For Al3Ga2InAs6 (Pm), the question is which shear strain between [010] and [001] brings the band gap to 0.707 eV, within 0.004 eV. Runs with PBEsol in VASP 6.6.1 settle it. Calculations are available only at the following settings: 0, +1.5, +3 and +4.5 %.

A first calculation at 0 % yields 0.722 eV.

The first run used a setting at one end of the available range, and its value came out too high. Only the settings on one side of it therefore remain, and the next is +3 %, which gives 0.679 eV.

A straight line through the last two runs reaches the target at about +1.0 %. The nearest setting available is +1.5 %, which gives 0.709 eV.

The target of 0.707 eV is thus met within the tolerance, and the search ends.